Using SIESTA 5.4.2 with vdW-DF-cx, we calculate the effective hole mass of one candidate at a time until one of the 8 crystals that contain lanthanum comes within 0.040 mₑ of 0.637 mₑ. Before these calculations, the structures had been relaxed with PBE, which is not the method used for the values here. The table below lists the band gap of each candidate, taken from earlier calculations.

```
candidate  structure  band gap (eV)
LaYAl2O6      P4/mmm            3.1
LaSc2GaO6         R3            4.3
La2HfPbO6        R-3            2.6
La4S3N2         Pnnm            1.1
LaY7H8O8        P4mm            2.0
La5Y3H8O8      P-4m2            2.5
LaYTa2O8          P2            3.9
La4Te3N2        Pnnm            0.6
```

We can use what is known about crystals that contain lanthanum. In earlier results, those with a larger band gap mostly had a larger effective hole mass, and we choose the next candidate accordingly.

We start with LaYAl2O6. Its effective hole mass is 1.341 mₑ. Since we are above the target, we move to a smaller band gap. The candidate is LaY7H8O8 (2.0 eV), and it gives 0.626 mₑ. This result agrees with 0.637 mₑ within the tolerance, and the search ends with this crystal after two runs.